The target is a minimum direct gap of 0.966 eV, with a tolerance of 0.100 eV, among 13 crystals of three elements. Each candidate is calculated in turn with PBE in GPAW 26.7.0. All structures were first relaxed with PBEsol, and these relaxed structures were used here.

Below, each candidate is shown with its mean atomic mass, which is available in advance.

\begin{tabular}{lr}
\hline
candidate & mean atomic mass (u) \\
\hline
ScTaO4 (Cmc2\_1) & 48.32 \\
SrTiO3 (I4/mcm) & 36.70 \\
InCuBr4 (R-3m) & 83.00 \\
Cu4NCl (P-43m) & 50.61 \\
Sr2MgH6 (P-3m1) & 22.84 \\
AlGa7As8 (P3m1) & 69.65 \\
CaZnO2 (P3m1) & 34.36 \\
HfTiO4 (C2/m) & 48.39 \\
AlGa2N3 (Cc) & 34.74 \\
Mg5ZnO6 (Cmmm) & 23.57 \\
Si10Ge5Pb (P1) & 53.20 \\
NaRhO2 (R-3m) & 39.47 \\
AlGaO3 (R32) & 28.94 \\
\hline
\end{tabular}

Among crystals of three elements, a higher mean atomic mass has mostly gone with a smaller minimum direct gap in earlier results, and the search uses this as a guide. The first candidate is SrTiO3, and its minimum direct gap comes out as 2.017 eV. Since the value is above the target, a candidate with a higher mean atomic mass is chosen: Cu4NCl, at 50.61 u. Its result is 0.984 eV. The search ends here, since this crystal meets the target of 0.966 eV.